For ThAl2 (P6/mmm), I look for the thickness of a film with (11-20) faces at which the surface energy comes to 1.173 J/m², within 0.004 J/m², using SevenNet-l3i5 in SevenNet. I can run the calculations at 4.4, 6.6, 8.8 and 11 Å and at no other settings.

Starting at 6.6 Å, I get a value of 1.192 J/m². Too high so far, and one point does not show which way to move. A second run at 11 Å gives 1.173 J/m². It falls within the tolerance, which ends the search after two runs.